## Al2SiO5 (P-1): strain along [001] under uniaxial stress needed for a given volume per atom

Target: volume per atom of 9.246 Å³ for Al2SiO5 (P-1), within 0.010 Å³. Setting to vary: strain along [001] under uniaxial stress. Calculations with SevenNet-0+D3(BJ) in SevenNet 0.13.0. Settings are limited to -3, -1.5, 0, +1.5 and +3 %. Other values cannot be run.

First run at 0 %: 9.279 Å³. Value too high at this point. Stretching a crystal usually gives it more volume, so we try -1.5 % next. The run gives 9.212 Å³. No setting meets the target. The target of 9.246 Å³ lies between the results for -1.5 % and 0 %. Neither result is within the tolerance. The closest is 0 %, with 9.279 Å³. A straight line between the two results reaches 9.246 Å³ at about -0.7 %.